For V2SiC (R-3m), we look for the biaxial strain in the (0001) plane that gives a Fermi velocity of 2.858 ×10⁵ m/s within 0.006 ×10⁵ m/s, using PW91 calculations in VASP. A relaxation with PBEsol precedes these calculations and fixes the structures. Runs are possible only at 0, +0.75, +1.5 and +2.25 %, and the search therefore stays within this set.

At 0 %, the first calculation yields 2.810 ×10⁵ m/s. The value from the first run is too low. That run used an extreme setting, so the search moves to the one side left open and tries +1.5 %. The result is 2.904 ×10⁵ m/s.

A straight line through the two latest runs points to about +0.77 %. The closest available setting, +0.75 %, returns 2.855 ×10⁵ m/s. This lies within the tolerance, and the search ends after three runs.

We collect every run from the steps above in the following table, in the order of execution.

| strain (%) | mean Fermi velocity (×10⁵ m/s) |
|---|---|
| 0 | 2.810 |
| 1.5 | 2.904 |
| 0.75 | 2.855 |